Using GPAW with PBE, runs at several values of the pressure are made until the minimum direct gap of ZrO2 (P2_1/c) is within 0.020 eV of 4.198 eV. Runs are available only at the following settings: 0, 3, 6 and 12 GPa.

The search starts at 0 GPa, which gives 3.715 eV. The search started at one end of the range of settings. That first value was too low, so the search has to head the other way. Trying 3 GPa gives 3.724 eV. That moved in the right direction, though not far enough. The next run, at 12 GPa, gives 4.191 eV. This result is close enough to the target of 4.198 eV, and the search stops after three runs.